Finding the biaxial strain in the (001) plane that gives BiO2 (C2/c) a chosen density

The aim is to find the biaxial strain in the (001) plane at which BiO2 (C2/c) has a density of 9.269 g/cm³, within 0.010 g/cm³. The runs were made with PBEsol in VASP 6.6.1. The choice is limited to 0, +1, +2 and +3 %, since these are the only settings at which runs can be made.

The result of the first run, at 0 %, is 9.446 g/cm³. Here the value is too high, and stretching a crystal usually lowers its density. This points to +2 % as the next setting, which yields 9.274 g/cm³. The result lies within the tolerance, and the search stops here.